The mean nearest-neighbour distance of V6BiSb (P-6m2) should come to 2.5771 Å, within 0.0030 Å. The question is which biaxial strain in the (11-20) plane achieves this. Runs with PBE in VASP are used to find out. Settings are fixed in advance. They are 0, +1, +2 and +3 %, and runs are possible at these only.

The opening run uses +2 %. It yields 2.5359 Å. That is too low. The direction is not yet known. A second run goes at +3 %. It gives 2.5287 Å. The target lies the other way. The next setting is 0 %. It yields 2.5790 Å. That is close enough to 2.5771 Å. No further runs are needed. Interpolation between the runs puts exactly 2.5771 Å at about +0.09 %.